We search for the biaxial strain in the (001) plane that sets the mean nearest-neighbour distance of BaTiO3 (P4mm) to 2.068 Å within 0.002 Å. Each run uses PBEsol in Quantum ESPRESSO 7.5. Calculations are available only at -1.5, -0.75, 0, +0.75 and +1.5 %.

The initial setting is +1.5 %. It yields 2.104 Å. The current result is too high. It is known that stretching a crystal usually moves its atoms apart. This points to +0.75 %, which yields 2.095 Å. A straight line through the last two runs reaches the target near −1.50 %. The nearest available setting is −1.5 %. It gives 2.067 Å. This agrees with the target within the tolerance, and the search ends.